A target bulk modulus among crystals of space group Cm that contain carbon

The runs below search 11 crystals of space group Cm that contain carbon for one with a bulk modulus of 186.4 GPa, within 9.0 GPa. Candidates are taken in turn, and each is calculated with PET-OMat-S in UPET.

For each candidate, the formation energy is already available from earlier calculations and is collected in the table that follows.

| candidate | formation energy (eV/atom) |
|---|---|
| HfTaSi8C10 | -0.1138 |
| Ge4SnC | 0.4361 |
| Sc3CoBC3 | -0.4851 |
| Si6Ge3Sn2C | 0.2607 |
| Ta2W4CN5 | -0.5153 |
| Hf5PCN3 | -1.3863 |
| TaNbC2 | -0.5852 |
| SiGe6C3 | 0.4231 |
| TiSiC2 | -0.1087 |
| Hf2SiC3 | 0.2103 |
| SiGe8SnC2 | 0.3411 |

Earlier results for crystals of space group Cm that contain carbon show that those with a higher formation energy mostly have a lower bulk modulus, and this guided the choice of candidates.

The first candidate is Ta2W4CN5, which gives 356.6 GPa. Being above the target, this calls for a higher formation energy. The next candidate is therefore SiGe6C3, whose formation energy of 0.4231 eV/atom leads to 112.6 GPa. The last two results, joined by a straight line, point to a formation energy of about 0.1393 eV/atom. Since Hf2SiC3 comes nearest among those left, with 0.2103 eV/atom, it is calculated next and gives 186.2 GPa. With this the search ended, since this crystal meets the target of 186.4 GPa, after three runs in total.